Calculations with PBE, run in VASP 6.6.1, can tell us at which strain along [0001] under uniaxial stress the mean nearest-neighbour distance of AlInCu2O4 (P-3m1) comes to 1.905 Å, within a tolerance of 0.001 Å. Only the following settings can be computed: -1.5, -1, -0.5 and 0 %.

At 0 %, the starting point, the result is 1.920 Å.

With the current result too high, physics offers a clear hint: stretching a crystal usually moves its atoms apart. Following that hint, the search moves to -1 %, which gives 1.910 Å.

Drawing a straight line through the two most recent results points to about -1.50 %. We take the closest setting, -1.5 %, and get 1.905 Å.

This result is within the tolerance, which brings the search to an end.